The question was at which biaxial strain in the (001) plane the band gap of Zr3TiO8 (I-42m) would reach 3.364 eV, within 0.009 eV, and we answered it with PBE calculations in the unnamed plane-wave code. Only the settings -1, 0, +1 and +2 % are admissible for the calculations.

We started at 0 % and got 3.407 eV.

That was too high, and from one run we could not tell which way to move, so we ran a second one at +2 %. It gave 3.276 eV.

From the last two runs, a linear estimate gave about +0.7 %. We could not run exactly there, so we took +1 % and got 3.358 eV.

This was close enough to 3.364 eV, so no further runs were needed.

Here are all the runs we just went through, in the order we did them.

```
strain (%)  band gap (eV)
0                   3.407
2                   3.276
1                   3.358
```